Search among crystals of four elements for a specified formation energy

Using SevenNet with SevenNet-0, 11 crystals of four elements are screened one at a time for a formation energy of −3.013 eV/atom, within 0.100 eV/atom.

From earlier calculations, the mean nearest-neighbour distance of each candidate is:

| candidate | mean nearest-neighbour distance (Å) |
|---|---|
| MgZnCd2S4 (Pmmm) | 2.66 |
| CdNiAu3Se4 (P-43m) | 2.57 |
| CaCd2PbO4 (P4/mmm) | 2.32 |
| La2ScBiO6 (R3) | 2.22 |
| Fe3Co4Ni4Pt (Pmm2) | 2.48 |
| Ba2TiPbO6 (P4/mmm) | 2.21 |
| HfTiNb2Si8 (P2) | 2.60 |
| Na4Ta3SbO12 (P-1) | 2.08 |
| LaLuAl2O6 (P4/mmm) | 2.01 |
| Ba2InReO6 (Fm-3m) | 2.20 |
| LiYZr2O6 (Amm2) | 2.04 |

Earlier results for crystals of four elements show that those with a larger mean nearest-neighbour distance mostly have a higher formation energy. This guides the choice of candidates.

Ba2InReO6 was calculated first and gives −2.136 eV/atom.

With the result too high, the search moves to LiYZr2O6, whose mean nearest-neighbour distance is 2.04 Å, a smaller value. It yields −3.053 eV/atom.

The crystal meets the requirement, so no further candidates are checked. Total: two runs.